# Pressure required for a target lattice parameter b in NiPtSi2 (Pmc2_1)

The question was at which pressure the lattice parameter b of NiPtSi2 (Pmc2_1) reached 5.6950 Å, within 0.0070 Å. It was answered with optB86b-vdW calculations in VASP. Runs were available for 0, 5, 10 and 15 GPa, and only for these.

The run at 0 GPa came first and yielded 5.8367 Å. It is known that pressure usually shortens the lattice parameters. With the value too high, 5 GPa was chosen next and gave 5.7826 Å. A straight line through the last two runs reached the target at about 13.1 GPa. The nearest available setting was 15 GPa, which gave 5.6956 Å. With this the target of 5.6950 Å was met within the tolerance, and the search stopped.